Calculations with PBEsol in the unnamed plane-wave code were used to find the share of S replaced by Se at which ZnS (rock salt) has a maximum zone-centre vibration frequency of 194 cm⁻¹, within 5 cm⁻¹. Only the settings 0, 16.7, 50, 83.3 and 100 % can be computed.

The starting point was 0 %, which gave 297 cm⁻¹. The search began at an extreme setting. That run gave a value above the target. All remaining candidates therefore lie on one side. The next run, at 16.7 %, gives 288 cm⁻¹. The last change moved toward the target but fell short. A run further on, at 83.3 %, gave 208 cm⁻¹. From the last two runs, a linear estimate puts the target at about 95 %. The run at the nearest setting, 100 %, yielded 183 cm⁻¹. The search ends without a suitable setting. The neighbouring settings 83.3 % and 100 % bracket the target of 194 cm⁻¹. Both results lie outside the tolerance. The nearer result is 183 cm⁻¹, obtained at 100 %. Linear interpolation places the target at about 93 %.